We look for the share of S replaced by Se that gives ZrHf2S6 (single layer) an electron affinity of 5.26 eV, within 0.01 eV. Each run is a PBEsol calculation in VASP. Only the settings 0, 16.7, 58.3, 91.7 and 100 % can be used for the runs.

At 100 %, the first run gives 5.10 eV. Our first run took an end setting. The value came out too low. So we can only move in one direction. We try 91.7 % and get 5.14 eV. From the last two runs, a straight line points to about 66.8 %. We use 58.3 %, the nearest available setting. The result is 5.18 eV. Right direction, too small a step. We continue to 16.7 %. The result is 5.22 eV. We keep going in the same direction. At 0 % we get 5.26 eV. This lies within the tolerance. The search took five runs.